Crystals of three elements: selection of a crystal with a given maximum instantaneous d-shell moment

The aim is to identify which of 13 crystals of three elements has a maximum instantaneous d-shell moment of 1.4 μB, within 0.1 μB. The maximum instantaneous d-shell moment is calculated for one candidate at a time with PBEsol+DMFT in w2dynamics 1.1.5 on the bands of Quantum ESPRESSO 7.5. The geometries were taken from an earlier relaxation with r2SCAN+rVV10. DMFT describes the paramagnet at 600 K. Values of maximum lasting d-shell moment from earlier calculations are given for all candidates in the following table.

| candidate | structure | max. lasting moment of a d shell (μB) |
|---|---|---|
| LaFeO3 | P4mm | 4.6 |
| Ga2Fe2Te5 | P-3m1 | 3.8 |
| ScFeO3 | P4mm | 4.6 |
| Ga2Fe2O5 | P-3m1 | 3.9 |
| ZrVSe4 | P2/m | 1.1 |
| Ga2Fe2Se5 | P-3m1 | 3.8 |
| VSnSe4 | C2/m | 1.0 |
| NiPtO4 | P-3m1 | 0.2 |
| ZrCrSe4 | P2/m | 2.9 |
| MnGeTe3 | R-3 | 3.9 |
| TiSnS4 | P2/m | 0.0 |
| Ga2Fe2S5 | P-3m1 | 3.8 |
| MoSnTe4 | P-6m2 | 0.1 |

For crystals of three elements, earlier results indicate that the maximum instantaneous d-shell moment is mostly larger where the maximum lasting d-shell moment is larger. The candidates are chosen on this basis.

1. The search begins with VSnSe4, giving 2.0 μB.
2. As the last result is too high, MoSnTe4, with a smaller maximum lasting d-shell moment (0.1 μB), was calculated next and gave 1.8 μB.
3. Since the value was above the target, TiSnS4 was tried next, with a smaller maximum lasting d-shell moment of 0.0 μB. The result was 1.4 μB.

This is within the tolerance of the target, so this crystal is the one sought, and the search was ended after three runs.